I looked for a basal-plane lattice thermal conductivity at 300 K of 31 W/(m K), within 2 W/(m K), among 15 crystals that contain phosphorus. Each candidate was calculated in turn, using r2SCAN in the unnamed plane-wave code.

These are the known mean atomic masses of the candidates:

| candidate | structure | mean atomic mass (u) |
|---|---|---|
| Ga3In2As2P3 | R3m | 68 |
| Ga2In5P7 | R3m | 66 |
| Al6SbAs4P | P3m1 | 51 |
| AlIn5As3P3 | P3m1 | 77 |
| Al5SbAsP3 | R3m | 42 |
| AlGaIn2P4 | P-4m2 | 56 |
| Ga2InSb2P | P3m1 | 88 |
| In5SbAsP3 | R3m | 86 |
| Al2In3P5 | R3m | 55 |
| AlIn4As2P3 | R3m | 73 |
| Al3GaIn2P6 | P3m1 | 47 |
| Ga6Sb2AsP3 | P3m1 | 69 |
| Al5As3P2 | R3m | 42 |
| Al3In2As2P3 | R3m | 55 |
| B3SbAsP | P3m1 | 43 |

Earlier results for crystals that contain phosphorus show that those with a higher mean atomic mass mostly have a lower basal-plane lattice thermal conductivity at 300 K. I used that to pick the next candidate.

Ga3In2As2P3 came first, with a result of 23 W/(m K). That is too low, so I picked a crystal with a lower mean atomic mass: Ga2In5P7, at 66 u. It gave 32 W/(m K). Ga2In5P7 hits the target at 32 W/(m K), after two runs.